The task is to tune the pressure for CaNiO2 (P4/mmm) until its volume per atom is 11.036 Å³, give or take 0.040 Å³. Each run is an r2SCAN calculation in VASP. Runs are possible only at 0, 4, 8 and 12 GPa.

At 0 GPa, the first run gives 11.357 Å³. So far the value is too high. Physics helps here: pressure lowers the volume per atom. The next run therefore uses 4 GPa and gives 11.032 Å³.

This meets the target of 11.036 Å³. The search took two runs. For exactly 11.036 Å³, interpolation gives a setting of about 3.95 GPa.